So here's the problem: for PbO2 (rutile), what thickness of a film with (100) faces gives a minimum direct gap of 1.6 eV, to within 0.1 eV? We'll work it out with HSE06 calculations in VASP 6.6.1. One thing to keep in mind: the structures were relaxed beforehand with a different method, r2SCAN. We can only run the calculation at a fixed set of settings, namely 5, 7.5, 10 and 12.5 Å.

We start at 5 Å and get 1.9 eV. So the opening run was at the edge of the range, and it gave too high a value. There is no room to go further out, which means every remaining candidate is on one side. We take 7.5 Å next and get 1.6 eV. So the result falls within the tolerance, and the search is finished after two runs.